## Targeting a given maximum zone-centre phonon frequency without LO shift within crystals that contain silicon

The candidates are 8 crystals that contain silicon, and the target is a maximum zone-centre phonon frequency without LO shift of 520.8 cm⁻¹, within 20.0 cm⁻¹. Calculations with PET-OMAD-S in UPET 0.3.1 treat them one at a time.

The table gives the known mean atomic mass of every candidate.

| candidate | structure | mean atomic mass (u) |
|---|---|---|
| ZrMoSi4 | Cmme | 50 |
| SrAlSiH | P3m1 | 36 |
| FeSi | P2_13 | 42 |
| Zr2TiMoSi8 | Amm2 | 46 |
| LaIn3Si2 | P6/mmm | 90 |
| Si5Ge7Sn2 | Imm2 | 63 |
| Si4GeSn | Cm | 51 |
| ZrSi3C4 | Amm2 | 28 |

For crystals that contain silicon, earlier results link a higher mean atomic mass with a lower maximum zone-centre phonon frequency without LO shift in most cases, which indicates where to look next.

1. First, ZrMoSi4 is calculated, giving a maximum zone-centre phonon frequency without LO shift of 359.5 cm⁻¹.
2. A value that is too low calls for a lower mean atomic mass, so SrAlSiH, whose mean atomic mass is 36 u, is calculated next, giving 1178.8 cm⁻¹.
3. A linear estimate from the last two results places the target near a mean atomic mass of 47 u. The closest remaining candidate is Zr2TiMoSi8 (46 u), which yields 449.0 cm⁻¹.
4. From a linear estimate, the target should correspond to a mean atomic mass of about 45 u. Next is FeSi, whose mean atomic mass of 42 u is nearest to that, giving 467.0 cm⁻¹.

After four runs, the search stops short of its aim. The accumulated results and the guiding rule place the mean atomic mass of the wanted crystal between 36 u and 42 u. None of the remaining candidates lies in that interval, and the nearest value obtained was 467.0 cm⁻¹, for FeSi.